## Value of biaxial strain in the (100) plane giving a required mean nearest-neighbour distance for NiPd2PtSi4 (Pm)

The mean nearest-neighbour distance of NiPd2PtSi4 (Pm) is to reach 2.4112 Å, within 0.0009 Å, by choice of the biaxial strain in the (100) plane. Runs use PBE in VASP 6.6.1. Calculations can be run at 0, +0.8, +1.6 and +2.4 % only.

A first run at 0 % yields 2.3933 Å. The current value is too low. It is known that stretching a crystal usually moves its atoms apart. The next setting is therefore +1.6 %, giving 2.4059 Å. By a straight line through the last two runs, the target lies near +2.27 %. At +2.4 %, the nearest available setting, the result is 2.4108 Å. This meets the target within the tolerance. The search ends after three runs.